Sought is a crystal among 8 films that contain phosphorus whose ionisation energy is 10.0 eV (within 0.1 eV). Candidates are calculated one after the other with PBE0@PBE, using GPAW 26.7.0. All structures had been relaxed beforehand, with PBE.

The band gap of each candidate, known from earlier calculations, is listed in the table below.

```
candidate,crystal structure,film,band gap (eV)
GaInAsP(11-20),P3m1,4.1 Å,3.27
InP(110),zinc blende,10.5 Å,2.28
AlGaInP3(010),Cm,4.0 Å,3.53
AlB2P3(110),Cmc2_1,10.3 Å,2.39
SrZnPF(100),P4/nmm,4.0 Å,2.81
AlP(11-20),wurtzite,15.5 Å,3.29
Al3BP4(010),Cm,9.3 Å,2.88
ZnP2O6(001),C2/c,4.7 Å,5.41
```

The candidates were chosen with the help of a trend seen in earlier results for films that contain phosphorus: where the band gap is larger, the ionisation energy is mostly higher as well.

1. A first calculation for AlP(11-20) yields 6.5 eV.
2. Too low a value is found, so the search moves to a larger band gap. For ZnP2O6(001), with 5.41 eV, 10.0 eV is obtained.

This crystal is therefore the one that was sought, and the search ends after two runs.